At which biaxial strain in the (001) plane does the effective electron mass of CrWO6 (P2_1/m) reach 1.379 mₑ, to within 0.020 mₑ? We answer this with rev-vdW-DF2 calculations in VASP 6.6.1. The set of possible settings is limited to 0, +1, +2 and +3 %.

Starting at +3 %, we get 1.596 mₑ. Since the first run already used a setting at the edge of the range and gave too high a value, only one direction is left. The run with +1 % gives 1.274 mₑ. A linear estimate from the last two runs puts the target near +1.7 %. We run at +2 %, the closest setting available, and get 1.391 mₑ. This meets the target of 1.379 mₑ within the tolerance, so no further runs are needed. In total the search took three runs.